Target: an effective hole mass of 0.51 mₑ, within 0.04 mₑ, among 14 crystals that contain arsenic. Method: AM05 in SIESTA 5.4.2, one candidate per run. All calculations start from structures that were relaxed earlier with PBEsol. The following values of band gap come from earlier calculations on the candidates.

| candidate | band gap (eV) |
|---|---|
| CsKAs2F12 (P-1) | 5.20 |
| SiGeAs2O (Cc) | 0.78 |
| KYCdAs2 (Cmc2_1) | 0.69 |
| Ga5As4P (I-4m2) | 0.86 |
| Ag3AsO3 (R3c) | 1.94 |
| RbKY2Cd2As4 (Cm) | 0.75 |
| GaIn2BAs4 (I-4) | 0.64 |
| Al2Ga3InAsN5 (P3) | 1.43 |
| Al3Ga3As2P4 (Cm) | 1.41 |
| Al3Ga3As5P (Cm) | 1.40 |
| Al2GaSb2As (I-4m2) | 0.50 |
| Al2InSb2As (I-4m2) | 0.46 |
| Al3Ga3AsP5 (Cm) | 1.44 |
| Al2Ga3InAs4N2 (Cm) | 0.82 |

The choice of candidates is guided by a trend seen in earlier results for crystals that contain arsenic: where the band gap is larger, the effective hole mass is mostly larger as well.

Starting with RbKY2Cd2As4, the calculated effective hole mass is 0.39 mₑ.

The value is too low. We move to a larger band gap and take Al2Ga3InAs4N2 (0.82 eV), which gives 0.49 mₑ.

With this the search is complete. This crystal meets the target of 0.51 mₑ within the tolerance.